Finding the strain along [001] under uniaxial stress that gives ZrHf3O8 (P-42m) a desired transverse strain

At which strain along [001] under uniaxial stress does the transverse strain of ZrHf3O8 (P-42m) come to -0.237 %, within 0.030 %? We settle this by calculations with LDA in VASP 6.6.1. Calculations are available only at the following settings: -2, -1, +1 and +2 %.

The first run, at -2 %, gives 0.274 %. With the result too high, we can rely on a simple physical fact: a crystal that is stretched in one direction usually shrinks across it. The setting that this suggests next is +1 %, and it gives -0.119 %. Drawing a straight line through the two most recent results, the target lies at roughly +1.9 %. At the nearest setting, +2 %, the result is -0.232 %. That is close enough to the target of -0.237 %, and the search stops.